## Which of the crystals that contain magnesium has the required minimum direct gap?

Among 15 crystals that contain magnesium, which one has a minimum direct gap equal to 2.788 eV, to within 0.100 eV? We answer this by calculating the minimum direct gap of candidates in turn, using PBEsol in GPAW. Earlier calculations have provided the volume per atom for every candidate. These are collected in the following table.

| candidate | structure | volume per atom (Å³) |
|---|---|---|
| Mg2ZrGeO6 | Pmm2 | 12.66 |
| Mg6As3P | R-3m | 22.87 |
| Mg3WO6 | R-3 | 10.93 |
| MgCo2O4 | spinel | 9.46 |
| Mg4TeSeS2 | Cmmm | 20.26 |
| MgCdB4H16 | Cmm2 | 8.66 |
| SrMgTi2O6 | P4mm | 12.12 |
| BaMgC2O6 | R-3m | 12.08 |
| MgTiAl2O6 | R-3 | 9.99 |
| Sr2MgWO6 | I4/m | 12.30 |
| Mg2ZnCdSe4 | Cm | 25.57 |
| MgIn2O4 | spinel | 12.79 |
| MgInAsSe | R3m | 27.35 |
| SrMgO4 | I422 | 11.48 |
| MgZn3S4 | Cm | 20.06 |

For crystals that contain magnesium, earlier results indicate that the minimum direct gap is mostly smaller where the volume per atom is larger. We let this steer the search.

We begin with MgCdB4H16, and its minimum direct gap is found to be 4.450 eV.

The result is above the target. The next candidate should have a larger volume per atom, and MgZn3S4, at 20.06 Å³, gives 2.281 eV.

The target has not been reached, and so the next choice is MgIn2O4, with a smaller volume per atom (12.79 Å³). This gives 1.919 eV.

With MgIn2O4 the value has moved the wrong way, which shows that the volume per atom is not the only factor. We carry on with the search. Since the value is too low, we choose MgTiAl2O6, with a smaller volume per atom of 9.99 Å³, and obtain 3.402 eV.

From a linear estimate, a volume per atom of about 11.15 Å³ should hit the target. Of the remaining crystals, Mg3WO6 is closest at 10.93 Å³, and its result is 3.370 eV.

Too high, so a larger volume per atom is wanted. We take Mg2ZrGeO6 (12.66 Å³), which yields 2.870 eV.

This crystal is therefore the one we wanted, found after six runs.